Search over share of Pt replaced by Pd for a chosen mean nearest-neighbour distance of Pt2Ge (P-62m)

This search sought the share of Pt replaced by Pd giving Pt2Ge (P-62m) a mean nearest-neighbour distance of 2.559 Å, within 0.002 Å. All runs used PBE with GPAW 26.7.0. Runs were possible only at 0, 33.3, 66.7, 83.3 and 100 %.

The first run, at 0 %, gave 2.514 Å.
Run 1, at the end of the range, fell short of the target. The search therefore continued on the one remaining side with 33.3 %, which gave 2.532 Å.
A straight line through the last two runs reached the target at about 83 %. The nearest available setting, 83.3 %, gave 2.546 Å.
The direction was right, the step too small. The next run, at 100 %, gave 2.558 Å.
That met the target of 2.559 Å within the tolerance, which closed the search.